The question was at which biaxial strain in the (100) plane the mean nearest-neighbour distance of Ge2N2O (Cmc2_1) reaches 1.814 Å, within 0.001 Å. I answered it with PBE calculations in GPAW. Keep in mind that the calculations can only be done at -2.4, -1.2, 0, +1.2 and +2.4 %.

First I tried 0 % and got 1.817 Å.

With the current value too high, and given that stretching a crystal usually moves its atoms apart, the sensible next step was -2.4 %. It produced 1.812 Å.

A straight line through the last two runs reaches the target at about -1.4 %. The nearest setting available is -1.2 %, which gave 1.814 Å.

Since that falls inside the tolerance, no further runs were needed. In total it took three runs.